The pressure at which the mean nearest-neighbour distance of Mn (bcc) reaches 2.4186 Å, within 0.0010 Å, was determined by calculations with PBE in GPAW. The answer has to be looked for among 0, 3, 6 and 9 GPa, since runs are possible at these settings only.

A first run was made at 0 GPa and gave 2.4275 Å.

The run so far gave a value that is too high, and pressure usually brings the atoms closer together. This points towards 6 GPa, which was run next and gave 2.4090 Å.

A straight line through the last two runs reaches the target at about 2.9 GPa. The nearest available setting, 3 GPa, was run next and gave 2.4180 Å.

This lies within the tolerance, and the search was stopped after three runs.